At what strain along [0001] under uniaxial stress does the minimum direct gap of InAlN2 (P3m1) reach 1.21 eV, within 0.02 eV? We answer this with r2SCAN calculations in VASP. All structures were relaxed with PBEsol before these calculations. Only -3, -1.5, 0, +1.5 and +3 % can be used as settings for the runs.

A first calculation at 0 % yields 1.02 eV. Too low, but a single run gives no direction, so we added a run at -3 %. It gives 1.22 eV. That falls within the tolerance, which ends the search after two runs.